The question is at which strain along [100] under uniaxial stress the density of SiGeO4 (Cmmm) reaches 5.10 g/cm³, within 0.01 g/cm³. Calculations with MACE-MPA-0 in MACE answer it. Calculations can be performed at 0, +1, +2 and +3 % and at no other setting.

The first run is made at 0 %. It gives 5.14 g/cm³.

Status: the value is too high. Known relation: stretching a crystal usually lowers its density. Next setting: +2 %. Result: 5.06 g/cm³.

A straight line through the last two runs reaches the target at about +1.0 %. The nearest available setting is +1 %. It gives 5.10 g/cm³.

The condition is fulfilled. No further runs are needed.